We want to find the uniaxial strain along z at which KZnF3 (cubic perovskite) has a minimum direct gap of 5.45 eV, give or take 0.01 eV. To get there, we run PBE in the unnamed code. Keep in mind that the choices are -3, -2.4, -1.8, -1.2, -0.6 and 0 %. We can't do a run at any other setting.

First try: −2.4 %, which gives 5.41 eV. The value is below the target, but one run doesn't tell us which way to move. At −0.6 % we get 5.27 eV. From a straight line through the last two runs, the target should be around −2.91 %. We run at −3 %, the nearest available setting, and get 5.46 eV. This is close enough to 5.45 eV, within the tolerance, so the search is done after three runs.